Search over pressure for a chosen mean nearest-neighbour distance in AlP (zinc blende)

Search over the pressure for AlP (zinc blende), target mean nearest-neighbour distance 2.33 Å, tolerance 0.01 Å. Method optB86b-vdW, program VASP 6.6.1. Only the following settings are open for runs: 0, 1.5, 3 and 6 GPa.

First run at 3 GPa: 2.35 Å. Current value: too high. Since pressure usually brings the atoms closer together, the next setting is 6 GPa. Result: 2.33 Å. That meets the target 2.33 Å within tolerance. Search stopped after two runs.